The aim is a lattice parameter a of 5.645 Å for AlAs (zinc blende), within 0.002 Å, and the setting to vary is the pressure. Each run is a PBEsol calculation in VASP 6.6.1. Runs are possible at 0, 0.5, 1, 1.5 and 2 GPa, and at no other settings.

At 0.5 GPa I obtain 5.668 Å. I have a value that is too high. Because pressure usually shortens the lattice parameters, the next setting to try is 1 GPa, and it yields 5.656 Å. A straight line through the last two runs reaches the target at about 1.46 GPa. The nearest setting available is 1.5 GPa, which gives 5.644 Å. This is close enough to the target of 5.645 Å, and the search ends after three runs.